This search covers 9 crystals that contain cadmium. It looks for an effective electron mass of 0.225 mₑ, within 0.010 mₑ. Each run is a WC calculation in GPAW 26.7.0 for a single candidate. Before these calculations, all structures were relaxed with PBEsol. Input data: the minimum direct gap of each candidate, from earlier calculations.

| candidate | structure | minimum direct gap (eV) |
|---|---|---|
| Cd5Te4Se | I-4 | 0.55 |
| Zn3Cd3SeS5 | P3m1 | 1.11 |
| Cd6SeS5 | P3m1 | 0.63 |
| CdSnPbCl6 | P312 | 1.72 |
| ZnGa4CdO8 | F-43m | 2.00 |
| CdGeO3 | R-3c | 1.06 |
| MgCd3Sn4O8 | P3m1 | 0.95 |
| MgCd2S3 | P3m1 | 1.46 |
| Cd2HgS3 | P3m1 | 0.31 |

Earlier results cover crystals that contain cadmium. Within this group, the effective electron mass is mostly larger when the minimum direct gap is larger. This trend guides the next choice.

The first calculation is for MgCd3Sn4O8. The result is 0.712 mₑ. Since the value is too high, Cd2HgS3 follows. Its minimum direct gap of 0.31 eV is smaller. The calculation gives 0.045 mₑ. A linear estimate from the last two results gives a minimum direct gap of about 0.48 eV. The closest remaining candidate is Cd5Te4Se, with 0.55 eV. Its result is 0.050 mₑ. The last result is too low. A crystal with a larger minimum direct gap is next. This is Cd6SeS5, with a minimum direct gap of 0.63 eV. It gives 0.095 mₑ. Outcome: no crystal found. Range expected for the minimum direct gap: 0.63 eV to 0.95 eV. This range follows from the results so far and the search rule. No untried candidate lies within it. Closest result: 0.095 mₑ, obtained for Cd6SeS5. Runs made in total: four runs.